Task: find, among 13 films with (100) faces that contain oxygen, a crystal whose electron affinity is 4.613 eV (tolerance 0.100 eV). Method: PBE, program: GPAW, one candidate per run.

Earlier calculations give the band gap for each candidate, as listed below.

| candidate | crystal structure | film | band gap (eV) |
|---|---|---|---|
| MgTaNbO6(100) | P4_2nm | 7.2 Å | 2.78 |
| ZrO2(100) | I4_1/amd | 6.0 Å | 3.56 |
| SnSiO4(100) | P-42_1m | 9.1 Å | 1.87 |
| ZrTiO4(100) | P2_1 | 9.9 Å | 2.60 |
| CO2(100) | P4_12_12 | 4.1 Å | 4.79 |
| AlIn2Cu3O6(100) | C2/m | 7.1 Å | 0.18 |
| HfGeO4(100) | Cmmm | 6.5 Å | 1.56 |
| TeO3(100) | Pnma | 5.3 Å | 0.68 |
| Mg2Zn3O5(100) | C2/m | 3.4 Å | 0.75 |
| ZnSnO3(100) | C2/m | 6.3 Å | 0.63 |
| YTaO4(100) | I-4m2 | 8.0 Å | 3.57 |
| CdSO4(100) | Pmn2_1 | 13.2 Å | 2.74 |
| MgO(100) | P4_2/mnm | 5.6 Å | 3.84 |

For films with (100) faces that contain oxygen, earlier results indicate that the electron affinity is mostly smaller where the band gap is larger. The choice of candidates follows this trend. For ZnSnO3(100), the first candidate, the calculated electron affinity is 5.585 eV. To lower the result, HfGeO4(100) is taken next, with a larger band gap of 1.56 eV. It gives 6.440 eV. The result for HfGeO4(100) moved away from the target, against the rule of thumb. The band gap is therefore not all that counts. The search continues. Since the value exceeds the target, we move to a larger band gap and take ZrO2(100), whose band gap is 3.56 eV. The result is 2.925 eV. From the last two results, a straight line places the target near a band gap of 2.60 eV. Nearest among those left: ZrTiO4(100) (2.60 eV). Result: 4.663 eV. This crystal meets the target 4.613 eV within the tolerance, so it is the one sought. The search ends after four runs.